This entry follows a search among 11 crystals of four elements for a band gap of 4.705 eV, to within 0.100 eV. Each candidate was calculated in turn with PBE0 in the unnamed code. The geometries used here come from an earlier relaxation with r2SCAN, not with the method that produced the tabulated values.

The table below gives the mean atomic mass of each candidate, which is known beforehand.

| candidate | mean atomic mass (u) |
|---|---|
| Zr2HfTiO8 (P2/m) | 45 |
| GaIn2Ag3S6 (C2/m) | 68 |
| Sc4AlGaN6 (C2/m) | 30 |
| AlGaSbP (I-4m2) | 62 |
| NbGa2SbO8 (Cm) | 40 |
| Li4HfCO6 (C2) | 26 |
| HfTiSi2S8 (I-4m2) | 45 |
| Li4VCO6 (C2) | 16 |
| Sr2GaSbO6 (I4/m) | 46 |
| Ba4Zr3SnO12 (P4/mmm) | 57 |
| Zn2SiGeSb4 (I-4) | 90 |

For crystals of four elements, previous calculations suggest a simple rule: where the mean atomic mass is higher, the band gap is mostly smaller. The next candidate is picked accordingly. First in line is GaIn2Ag3S6. Its band gap is 2.594 eV. Below the target, so the search turns to a lower mean atomic mass. For Zr2HfTiO8, with a mean atomic mass of 45 u, the result is 4.711 eV. That settles it. This crystal is the one looked for, after two runs in total.